The aim is to identify, among 11 crystals of four elements, one with a bulk modulus of 129 GPa within 5 GPa, and to this end the candidates are calculated one at a time with PET-OMat-S in UPET.

As a starting point, the table below collects the mean nearest-neighbour distance of each candidate, as obtained in earlier calculations.

| candidate | structure | mean nearest-neighbour distance (Å) |
|---|---|---|
| Sr2MnOsO6 | P4/mmm | 2.124 |
| Cr3Al2WC2 | P3m1 | 2.162 |
| Ba2Pd4Si3P | P4mm | 2.701 |
| Nb4Bi2SbAs | Pc | 2.728 |
| La2NiSiO6 | P4/mmm | 1.997 |
| Hf2Nb2RuN5 | R3m | 2.195 |
| MgCo6Si5Ge | P-6m2 | 2.366 |
| Zr2NiRuSi2 | R-3m | 2.518 |
| Ag2Au3Pd4Sn3 | P-3m1 | 2.798 |
| AlGaInSb3 | P3m1 | 2.737 |
| Cd2CuAg3I8 | C2 | 2.776 |

Earlier results for crystals of four elements show that those with a larger mean nearest-neighbour distance mostly have a lower bulk modulus, and this trend guides the choice of candidates.

1. The first crystal calculated is Cr3Al2WC2, which gives 176 GPa.
2. The result is too high, so a candidate with a larger mean nearest-neighbour distance is needed, and Zr2NiRuSi2, at 2.518 Å, gives 132 GPa.

This is accordingly the crystal that the search set out to find.